# The share of In replaced by Al at which MgIn2S4 (spinel) reaches a chosen formation energy

For MgIn2S4 (spinel), the formation energy is to be brought to -1.23 eV/atom, within 0.02 eV/atom, by choosing the share of In replaced by Al. Calculations with PET-OMAD-S in UPET 0.3.1 at different settings settle the question. Calculations are available only at 0, 25, 50, 75 and 100 %, so the answer has to be chosen from among these settings.

We begin at 25 % and obtain -0.94 eV/atom.

This is too high, and with a single run it is not clear which way to go, so a second run is made at 50 %. It gives -1.03 eV/atom.

This moved towards the target but fell short, so we go further, to 100 %, and obtain -1.23 eV/atom.

With this result inside the tolerance, the search is finished.